Which of 8 crystals that contain selenium comes to a longitudinal speed of sound of 3.08 km/s, within 0.06 km/s, was determined through successive RPBE calculations in SIESTA, one candidate per run.

The table below lists the candidates together with their volume per atom, taken from earlier calculations.

```
candidate	volume per atom (Å³)
BeCdSeS (P3m1)	22.2
Zn2SeS (P-4m2)	22.5
CdHgSeS (P3m1)	30.1
MgHgTeSe (R3m)	33.9
Mg2SeS (P-4m2)	26.1
CdPb2Se3 (P-3m1)	29.3
Cd2SeS (P-4m2)	28.5
Mg2Zn3Cd2Se7 (R3m)	27.3
```

Earlier results for crystals that contain selenium show that those with a larger volume per atom mostly have a lower longitudinal speed of sound, and this trend guided the choice. A calculation for Mg2SeS, the first candidate, yields 5.38 km/s. This is too high, so a crystal with a larger volume per atom is taken next: MgHgTeSe, with a volume per atom of 33.9 Å³. It gives 3.12 km/s. This crystal is therefore the one that was sought, and the search ended there.